This search determined the strain along [110] under uniaxial stress at which the minimum direct gap of MgO (rock salt) equalled 4.282 eV within 0.020 eV, using revTPSS in VASP. Calculations could be carried out only at 0, +1.2, +2.4 and +3.6 %.

Starting at 0 %, the calculation returned 4.679 eV.
At the outermost setting, the first run had returned a value above the target. The search continued on the one remaining side with +2.4 %, which gave 4.417 eV.
A straight line through the last two runs reached the target at about +3.6 %. The nearest available setting, +3.6 %, gave 4.284 eV.
This met the tolerance, and the search stopped after three runs.

A record of all runs, kept in the order in which they were made, follows.

| strain (%) | minimum direct gap (eV) |
|---|---|
| 0 | 4.679 |
| 2.4 | 4.417 |
| 3.6 | 4.284 |